Search over biaxial strain in the (001) plane for a target density of C (diamond)

The question here is at which biaxial strain in the (001) plane the density of C (diamond) comes within 0.01 g/cm³ of 3.54 g/cm³. I answered it with AIREBO calculations in LAMMPS 22 Jul 2025. I can only run the calculation at the following settings: -1.5, 0, +1.5 and +3 %.

The first run, at -1.5 %, gives 3.64 g/cm³.

The current value is too high. From physics, stretching a crystal usually lowers its density. The next setting is therefore +1.5 %, and there the value is 3.45 g/cm³.

Taking the last two runs and joining them by a straight line gives about +0.1 % for the target. Running 0 %, the closest available, gives 3.55 g/cm³.

The result meets the target of 3.54 g/cm³ within the tolerance, so the search ends after three runs.